### Finding the biaxial strain in the (001) plane that gives ScInCu2O4 (C2/m) a chosen mean nearest-neighbour distance

Goal of this search: a mean nearest-neighbour distance of 1.878 Å for ScInCu2O4 (C2/m), with a tolerance of 0.001 Å. The setting varied is biaxial strain in the (001) plane. Calculations use PBEsol in the unnamed plane-wave code. Only a limited set of settings is available. It consists of -2.25, -1.5, -0.75 and 0 %.

Run one is at 0 %. It yields 1.897 Å. Our value is too high. Because stretching a crystal usually moves its atoms apart, the search moves toward −0.75 %. That run gives 1.890 Å. A straight line through the last two runs reaches the target near −2.04 %. The closest available setting is −2.25 %. It gives 1.878 Å. That is close enough to 1.878 Å. The search stops after three runs.